Which of 12 crystals that contain nitrogen has a longitudinal speed of sound of 15.8 km/s, within 0.2 km/s? The longitudinal speed of sound is calculated with rev-vdW-DF2 in CP2K, one candidate at a time. Previously calculated volume per atom per candidate:

| candidate | structure | volume per atom (Å³) |
|---|---|---|
| GaAlN2 | P-4m2 | 11.19 |
| NbN | I4_1md | 11.00 |
| ZrN | rock salt | 12.14 |
| NbN | WC type | 10.97 |
| TiNbCN | P4/mmm | 10.46 |
| WN | wurtzite | 11.70 |
| BN | zinc blende | 5.95 |
| InBSbN | P3m1 | 17.94 |
| AlN | rock salt | 8.40 |
| ZrNbCN | P4/mmm | 11.83 |
| YAl2InN4 | P-42m | 13.60 |
| ScGaN2 | R-3m | 10.56 |

In earlier results for crystals that contain nitrogen, a lower longitudinal speed of sound was mostly found together with a larger volume per atom. This steers the choice. Run 1: AlN, with a longitudinal speed of sound of 11.6 km/s. Going to a smaller volume per atom because the value is too low: BN, volume per atom 5.95 Å³, result 15.9 km/s. This crystal meets the target of 15.8 km/s. Search ended after two runs.